Using GPAW 26.7.0 with HSE06@PBE, we calculate the minimum direct gap of 8 crystals that contain antimony one at a time, until one reaches 3.40 eV within 0.10 eV. Before these calculations, the structures were relaxed with a different method, rev-vdW-DF2. Each candidate comes with a known mean atomic mass, listed here.

| candidate | mean atomic mass (u) |
|---|---|
| Ge2BiSbSe5 (P3m1) | 97 |
| Ge2BiSbTe5 (P3m1) | 124 |
| B5SbN6 (Cm) | 22 |
| Sn2SbS2I3 (Cmc2_1) | 100 |
| Ge2Bi3SbTe8 (Pm) | 137 |
| Sb2O3 (Pmmn) | 58 |
| GeBiSbTe4 (P2_1/m) | 131 |
| CdBi2Sb2Te7 (P3m1) | 139 |

To choose among the candidates, we use a trend seen in earlier results for crystals that contain antimony: those with a higher mean atomic mass mostly show a smaller minimum direct gap.

We begin with Ge2BiSbSe5, which gives 0.51 eV.

The result is below the target. We therefore choose a candidate with a lower mean atomic mass, namely B5SbN6 at 22 u, and obtain 4.28 eV.

The result is above the target. We therefore choose a candidate with a higher mean atomic mass, namely Sb2O3 (Pmmn) at 58 u, and obtain 2.05 eV.

At this point the search has found no crystal that fits. The wanted mean atomic mass should lie between 22 u and 58 u, as the results and the guiding rule indicate, and no candidate left to try lies in that range. Across three runs, the closest value was 4.28 eV, for B5SbN6.